Goal: a band gap of 4.7 eV ± 0.2 eV among 14 crystals that contain chlorine. Candidates are calculated one by one (HSE06@PBE, GPAW 26.7.0). Each structure was first relaxed with r2SCAN. Each candidate's mean atomic mass is known beforehand and given below.

\begin{tabular}{lrr}
\hline
candidate & structure & mean atomic mass (u) \\
\hline
PbCl2 & Pnma & 92.70 \\
Cs2SnPbBr2Cl4 & I4/mmm & 89.33 \\
La2B4BrClO8 & P1 & 35.28 \\
Cs2PbCl6 & Fm-3m & 76.19 \\
Cs3RbLi2In2Cl12 & R3m & 57.66 \\
Cs2CdPbBr5Cl & Pmmm & 102.04 \\
In4BrCl3 & Cm & 80.69 \\
CsAg2Cl3 & Cmcm & 75.83 \\
K2BrCl & Cm & 48.39 \\
RbSrCl3 & P4/mbm & 55.89 \\
CsCdBrCl2 & P4/mmm & 79.22 \\
Cs2Ag4BrCl5 & Amm2 & 79.54 \\
LaB2ClO4 & P-1 & 32.50 \\
CsAgCl2 & P4/nmm & 77.92 \\
\hline
\end{tabular}

In earlier results for crystals that contain chlorine, mean atomic masses and band gaps mostly move in opposite directions, a higher mean atomic mass going with a smaller band gap. This guides the choice.

The first candidate is Cs2PbCl6, with a band gap of 2.6 eV. Too low. Next is Cs3RbLi2In2Cl12, whose mean atomic mass is lower (57.66 u). Result: 4.7 eV. So this crystal is the one sought.